### Pressure required for a target mean nearest-neighbour distance in NiCu7 (Cmmm)

The target is a mean nearest-neighbour distance of 2.497 Å for NiCu7 (Cmmm), within 0.004 Å, and the setting to be found is the pressure. All runs use PBE in GPAW 26.7.0. Only the settings 0, 4, 8, 12 and 16 GPa can be used for the calculations.

The first run, at 0 GPa, gives 2.552 Å.
So far the result is too high. It is known that pressure usually brings the atoms closer together, and this points to 8 GPa as the next setting. That run gives 2.513 Å.
A linear estimate from the last two runs puts the target at about 11.3 GPa. We run the nearest available setting, 12 GPa, and get 2.496 Å.
With this result inside the tolerance, the search for 2.497 Å is complete after three runs.